Calculations with PBEsol in Quantum ESPRESSO 7.5 are performed on one candidate at a time to find which of 15 crystals of space group R3m has an effective electron mass of 0.685 mₑ, within 0.050 mₑ.

The following table lists the candidates together with their minimum direct gap, taken from earlier calculations.

| candidate | minimum direct gap (eV) |
|---|---|
| CdPb4Te4S | 0.56 |
| YScIn2N4 | 1.34 |
| Ga4As3P | 0.66 |
| Ga4In3P7 | 0.72 |
| AgCNO | 1.72 |
| ZrGeC2 | 1.11 |
| ScBN2 | 2.56 |
| TiSnPb2O6 | 2.68 |
| MgZn2In2O6 | 0.93 |
| CuCSN | 2.39 |
| SrPbNF | 1.53 |
| Si6GeC7 | 2.77 |
| Sr2ClF3 | 5.90 |
| BaSrNF | 1.54 |
| MgAlGaO4 | 2.96 |

Among crystals of space group R3m, a larger minimum direct gap has been found in earlier results to go mostly with a larger effective electron mass, and the selection was guided accordingly.

For TiSnPb2O6, the first crystal calculated, the effective electron mass comes out as 0.851 mₑ. To lower the result, a crystal with a smaller minimum direct gap is selected: CuCSN (2.39 eV). Its calculation yields 1.312 mₑ. Against the expected trend, CuCSN gives a value further from the target. Evidently the minimum direct gap is not the sole factor, and further candidates are examined. To lower the result, a crystal with a smaller minimum direct gap is selected: CdPb4Te4S (0.56 eV). Its calculation yields 0.161 mₑ. A linear estimate from the two most recent results suggests a minimum direct gap of roughly 1.39 eV. The closest candidate left is YScIn2N4, at 1.34 eV, which yields 0.380 mₑ. The value is too low, and AgCNO, having a larger minimum direct gap of 1.72 eV, is therefore examined. It gives 0.706 mₑ. This crystal meets the target within the tolerance and is thus the one being looked for.